A crystal with a band gap of 0.631 eV, within 0.010 eV, was searched for among 8 crystals that contain indium. To this end, the band gap was computed with VASP, using RPBE+D3, for one candidate at a time. The structures used here were obtained from a preceding relaxation with PBE+D3(BJ).

The candidates are listed below together with their known mean atomic mass.

| candidate | mean atomic mass (u) |
|---|---|
| Ga2In2Se3S (P3m1) | 79.76 |
| In6TeSe2S3 (Cm) | 89.22 |
| GaInTeSe (Cm) | 97.78 |
| Ga6In2Se5S3 (P3m1) | 71.19 |
| Ga3InSe4 (Cm) | 79.98 |
| InSe (P-6m2) | 96.90 |
| In2SeS (R3m) | 85.17 |
| In2Cd2O5 (P-3m1) | 59.38 |

Among crystals that contain indium, a higher mean atomic mass has been found in earlier results to go mostly with a smaller band gap, and the selection was guided accordingly. For Ga3InSe4, the first candidate, the band gap was calculated as 0.689 eV. The result lay above the target. Accordingly, a candidate with a higher mean atomic mass was selected, namely In2SeS (85.17 u), which gave 0.635 eV. Agreement within the tolerance was thereby obtained, and the search among the crystals was ended after two runs.